Calculations with PBEsol in the unnamed plane-wave code were used to find the biaxial strain in the (001) plane at which the density of Ti4Ni3PtSi4 (Pm) came to 7.17 g/cm³, to within 0.02 g/cm³. Runs were available for -2.4, -1.2, 0, +1.2 and +2.4 %, and only for these.

The run at 0 % came first and yielded 7.05 g/cm³. The result up to this point was too low, and stretching a crystal usually lowers its density. The search accordingly moved to -2.4 %, where the value was 7.28 g/cm³. A linear estimate from the last two runs put the target at about -1.3 %. The run was made at -1.2 %, the closest setting available, and gave 7.16 g/cm³. The result lay within the tolerance of the target, so no further runs were made.